This section searches 12 crystals of space group P3m1 for a volume per atom of 17.222 Å³ ± 0.600 Å³. Calculations use SevenNet-l3i5 in SevenNet, one candidate at a time. Each candidate is listed with its known mean atomic mass.

| candidate | mean atomic mass (u) |
|---|---|
| CuAuSnBi | 147.1 |
| AlMoN2 | 37.7 |
| HfTaCN | 96.4 |
| Y2GaN3 | 48.3 |
| Si2Ge3Sn3 | 78.8 |
| NiAuSn2 | 123.3 |
| MgHgSe2 | 95.7 |
| Ba2SrTi3O9 | 43.3 |
| In3P2N | 70.1 |
| MoGeSnC | 74.8 |
| TiAl3Pt | 64.8 |
| B3BiAs2 | 65.2 |

Trend used for selection, valid for crystals of space group P3m1: a higher mean atomic mass usually goes with a larger volume per atom, according to earlier results. The first candidate is CuAuSnBi. Its volume per atom is 22.831 Å³. The value is too high. NiAuSn2, whose mean atomic mass is lower at 123.3 u, is calculated next and gives 20.303 Å³. A straight line through the last two results puts the target at a mean atomic mass of about 94.3 u. Of the candidates left, MgHgSe2 comes nearest, at 95.7 u, and it gives 28.986 Å³. With MgHgSe2, the search moved away from the target, showing that mean atomic mass is not all that counts. Since the value is above the target, AlMoN2 is chosen for its lower mean atomic mass (37.7 u). Result: 11.540 Å³. Fitting a straight line to the last two points gives a mean atomic mass of about 56.6 u. TiAl3Pt, at 64.8 u, is the nearest match left. It yields 17.028 Å³. This crystal is the one that was looked for.